Screening crystals of three elements by their minimum direct gap

Among 12 crystals of three elements, one is sought whose minimum direct gap is 2.3 eV within 0.1 eV. Calculations with r2SCAN in the unnamed code are run on one candidate after another.

Earlier calculations give the mean nearest-neighbour distance for each candidate:

| candidate | structure | mean nearest-neighbour distance (Å) |
|---|---|---|
| MgCdSe2 | I-42d | 2.59 |
| ScAl3N4 | P-43m | 1.93 |
| Mg3Zn2S5 | I4/mmm | 2.56 |
| Zr3GeO8 | P4/mmm | 2.17 |
| Ce3TiO8 | C2/m | 2.19 |
| Mg2SeS | R3m | 2.48 |
| AuSbTe | C2/c | 2.72 |
| Y2Ti2O7 | Fd-3m | 2.02 |
| ZnIn2Se4 | I-4 | 2.51 |
| FeRuTe4 | P2/m | 2.58 |
| Al5Sb3As2 | Imm2 | 2.53 |
| LiAuCl2 | R-3m | 2.64 |

The choice is guided by earlier results for crystals of three elements. There, crystals with a larger mean nearest-neighbour distance mostly had a smaller minimum direct gap.

1. First up is Mg2SeS, with a minimum direct gap of 3.5 eV.
2. That is above the target. A crystal with a larger mean nearest-neighbour distance should help, so AuSbTe (2.72 Å) is next, giving 0.6 eV.
3. By a linear estimate, the target needs a mean nearest-neighbour distance of about 2.58 Å. Among the remaining crystals, FeRuTe4 is closest at 2.58 Å. Its result is 1.1 eV.
4. Since the result is too low, we turn to ZnIn2Se4, which has a smaller mean nearest-neighbour distance (2.51 Å). It gives 1.5 eV.

After four runs, nothing fits. Judging from the results and the search rule, the mean nearest-neighbour distance we need should lie between 2.48 Å and 2.51 Å, and no candidate left to try has a value there. Nearest was ZnIn2Se4, with 1.5 eV.